## Which biaxial strain in the (001) plane gives Mg3CuO4 (Pm-3m) the desired in-plane stress

We ask at which biaxial strain in the (001) plane the in-plane stress of Mg3CuO4 (Pm-3m) reaches 2.06 GPa, within 0.20 GPa. PET-OMat-S calculations in UPET 0.3.1 answer this. Calculations are available only at -1, -0.5, +0.5 and +1 %.

The search begins at -1 %, with a result of -2.89 GPa. Because more stretching needs more tensile stress, a result that is too low points to -0.5 %. That setting gives -1.38 GPa. A linear estimate from the last two runs gives about +0.64 %. We run at +0.5 %, the closest setting, and obtain 1.33 GPa. A straight line through the last two runs reaches the target at about +0.77 %. The nearest available setting is +1 %. It gives 2.55 GPa. Results for +0.5 % and +1 % enclose the target of 2.06 GPa. These settings are neighbours, and both miss the tolerance. The best result is 2.55 GPa, for +1 %. Interpolating linearly gives an estimate of about +0.80 %.